Using MACE-MPA-0+D3(BJ) in MACE 0.3.16, the maximum zone-centre phonon frequency without LO shift is calculated for candidates from 9 crystals of four elements in turn until one lies within 20.00 cm⁻¹ of 641.75 cm⁻¹.

The candidates and their known mean atomic mass are as follows.

```
candidate	structure	mean atomic mass (u)
Mg3Zn2CdTe6	P3m1	90
Zn2SiSnO6	R3	37
La2TiBiO6	R3	63
MgZnHgTe3	Cm	112
Mg2ZrSnO6	I4/m	35
Si2SnCO8	P3	26
HfTiPb2O6	Amm2	74
BaNaIn3P4	P-43m	70
ZnGa6SiN8	Pm	39
```

The candidates are crystals of four elements. For such crystals of four elements, earlier results link a higher mean atomic mass with a lower maximum zone-centre phonon frequency without LO shift in most cases. The choice relies on this link.

The search starts with Mg2ZrSnO6, which gives 885.26 cm⁻¹. Above target. Next is La2TiBiO6, chosen for its higher mean atomic mass (63 u), with the result 633.32 cm⁻¹. This crystal is the one that was looked for, and the search ends here.